Which of 13 crystals of space group P-62m has a Debye temperature of 526.1 K, to within 10.0 K? Candidates are calculated one after another with PET-OMat-S in UPET.

Previous calculations give the following values of the mean nearest-neighbour distance for the candidates.

```
candidate    mean nearest-neighbour distance (Å)
HfIrSi                                      2.58
Ta3NbW2C6                                   2.24
NbVCrN3                                     1.94
PdRuSi                                      2.42
MnFeSb                                      2.59
VCoSi                                       2.36
Ta3Nb2WC6                                   2.25
ThIrPb                                      2.97
ZrHfAl2Pd2                                  2.69
Sc3Al3Ga2Pt                                 2.68
W6Si2Ge                                     2.60
VPdSi                                       2.48
VNiSi                                       2.36
```

Earlier results for crystals of space group P-62m show that those with a larger mean nearest-neighbour distance mostly have a lower Debye temperature. This trend guides the choice of the next candidate. For the first candidate, MnFeSb, the calculation yields 205.1 K. Too low. The search turns to NbVCrN3, whose mean nearest-neighbour distance of 1.94 Å is smaller, and finds 685.4 K. From the last two results, a linear estimate suggests a mean nearest-neighbour distance of about 2.16 Å. The nearest candidate still available is Ta3NbW2C6, with a mean nearest-neighbour distance of 2.24 Å. It returns 527.5 K. With this result inside the tolerance, the crystal sought has been found after three runs.